Calculations with LDA in SIESTA are used to determine the strain along [110] under uniaxial stress at which Ti2AlGa (P4/mmm) reaches a Fermi velocity of 3.478 ×10⁵ m/s, allowing a deviation of 0.002 ×10⁵ m/s. The geometries were not relaxed anew here, but taken from an earlier relaxation with PBE. Calculations are available only at 0, +1.5, +3 and +4.5 %, so the answer can be given only in terms of these settings.

The first setting tried is +3 %, which gives 3.431 ×10⁵ m/s. The value lies below the target, but one run alone cannot show which way to go, and a second run at 0 % therefore follows. It gives 3.477 ×10⁵ m/s. With this value inside the tolerance, the search is complete, having taken two runs in total.